## Finding the strain along [0001] under uniaxial stress at which WS2 (R3m) reaches a target effective hole mass

This search targets an effective hole mass of 0.60 mₑ (within 0.01 mₑ) for WS2 (R3m) by varying the strain along [0001] under uniaxial stress. All runs use LDA in the unnamed code. The settings available to me were -1, 0, +1 and +2 %, and I have no results in between.

At +2 %, the first calculation yields 0.70 mₑ. I began at an extreme of the setting range and obtained a value above the target. That left settings on one side only, and I continued with 0 %, which yielded 0.64 mₑ. A linear estimate from the last two points gives about −1.3 %. I therefore run at −1 %, the nearest available setting, and get 0.61 mₑ. This matches the target of 0.60 mₑ within the tolerance, so I stopped the search after three runs.

For completeness, I list every run in the sequence in which it was carried out.

| strain (%) | hole mass (mₑ) |
|---|---|
| 2 | 0.70 |
| 0 | 0.64 |
| −1 | 0.61 |